Using PET-OMat-S in UPET, I vary the biaxial strain in the (0001) plane until the volume per atom of Ti3Ta3Si2C4 (P3m1) is 12.305 Å³ to within 0.020 Å³. I can only run the calculations at -1.6, -0.8, 0, +0.8 and +1.6 %.

The first run, at 0 %, gives 12.563 Å³. The current value is too high, and stretching a crystal usually gives it more volume. That points me to -0.8 %, which came out at 12.436 Å³. The linear estimate from the last two runs is about -1.63 %. I used -1.6 %, the closest setting, and got 12.308 Å³. That matches 12.305 Å³ within tolerance. Done.